Target band gap for BeCu2GeTe4 (I-4): search over share of Te replaced by Se

This search targets a band gap of 1.244 eV, within 0.040 eV, for BeCu2GeTe4 (I-4), varying the share of Te replaced by Se. All runs use HSE06 in VASP. Runs can be performed at 0, 25, 50, 75 and 100 %, and at no other setting.

Starting at 25 %, the calculation returns 0.867 eV.

Too low so far. The direction cannot be inferred from a single run, so the next run is at 0 %, with a result of 0.810 eV.

The last step went in the wrong direction, so the next run is at 50 %, on the other side. It gives 0.913 eV.

Not far enough yet, though in the right direction. At 75 %, further along, the result is 1.230 eV.

The result agrees with the target of 1.244 eV within the tolerance, so no further runs were made.